The target was a formation energy of -0.998 eV/atom, within 0.090 eV/atom, among 11 crystals that contain calcium. Each candidate was calculated separately with PBEsol in VASP 6.6.1. Values of the volume per atom, taken from earlier calculations, were available for all candidates and are listed below.

| candidate | structure | volume per atom (Å³) |
|---|---|---|
| CaAl2S4 | I-4 | 22.0 |
| CaC2 | P-1 | 15.5 |
| CaRuO3 | Cmcm | 10.9 |
| Ca3TaO4 | Pm-3m | 12.3 |
| Ca2Ga3Pb3 | P-4m2 | 24.3 |
| CaMg5GeSnO2 | Amm2 | 16.6 |
| Ca2AlSbO6 | Fm-3m | 11.2 |
| Ba2Ca2BiSbS | I4mm | 34.7 |
| Ca2Fe2BrClO4 | Cm | 16.1 |
| Ca2Au3PdSi4 | C222 | 18.1 |
| CaLa3In4 | I4mm | 28.7 |

The choice of candidates followed earlier results for crystals that contain calcium, in which a larger volume per atom mostly came with a higher formation energy.

1. First, CaC2 was calculated, giving 0.066 eV/atom.
2. Since the value was above the target, the search moved to a smaller volume per atom with Ca2AlSbO6, at 11.2 Å³, which gave -2.601 eV/atom.
3. A linear estimate through the last two results suggested a volume per atom near 13.8 Å³. The nearest remaining candidate, Ca3TaO4 at 12.3 Å³, yielded -2.469 eV/atom.

The search ended without a match. From the results so far and the rule that guided the search, the wanted crystal was expected to have a volume per atom between 12.3 Å³ and 15.5 Å³, but none of the untried candidates fell in that range. The closest result was that of CaC2, at 0.066 eV/atom.